Looking for the right Young's modulus among crystals of four elements

Here we have 12 crystals of four elements, and we want the one whose Young's modulus is 208 GPa, within 10 GPa. We'll compute Young's modulus candidate by candidate with PET-OMAD-S+D3(BJ) in UPET. The table below collects the formation energy of the candidates, as found in earlier calculations.

```
candidate    structure  formation energy (eV/atom)
Al2Ga4PN5           C2                     -0.7156
YSc2AlN4            Cm                     -1.8568
Ga6SbAsP4           Cm                     -0.2882
Sc2Al3GaN6        Amm2                     -1.4402
Mg3ZnCd4Te8      I-4m2                     -0.4493
W2Mo2TeSe7          Pm                     -0.5638
YScAlN3           P3m1                     -1.7659
Sc2Ga3InN6       P-3m1                     -0.8534
Zn5CdTe3Se3       P3m1                     -0.4007
YAl2InN4           R3m                     -1.0416
Mg4SiSn3N8        P3m1                     -0.5953
Al4TeSeS2         P3m1                     -0.6022
```

Earlier results for crystals of four elements show that those with a higher formation energy mostly have a lower Young's modulus. We can use that to guide the choice.

1. We start with Sc2Al3GaN6, and its Young's modulus comes out at 424 GPa.
2. Too high. Next is Mg4SiSn3N8, whose formation energy is higher at -0.5953 eV/atom, and it gives 139 GPa.
3. A linear estimate from the last two runs points to a formation energy of around -0.7999 eV/atom. So next is Sc2Ga3InN6, at -0.8534 eV/atom, and the result is 288 GPa.
4. Fitting a straight line through the last two results, we'd want a formation energy of roughly -0.7148 eV/atom. Al2Ga4PN5 comes closest among the rest at -0.7156 eV/atom. It gives 215 GPa.

So this is the crystal we were looking for.